In this exercise, the biaxial strain in its plane is varied until the mean nearest-neighbour distance of TaNbSe2S2 (single layer) equals 2.482 Å within 0.001 Å. The values are calculated with LDA using VASP 6.6.1. Runs may be carried out at -0.8, 0, +0.8 and +1.6 %, and at no other settings.

The first run, at 0 %, gives 2.486 Å.
We know from physics that stretching a crystal usually moves its atoms apart. With the present value too high, the appropriate next setting is -0.8 %, and the calculation there gives 2.482 Å.
The result therefore meets the target within the tolerance. In total, two runs were needed.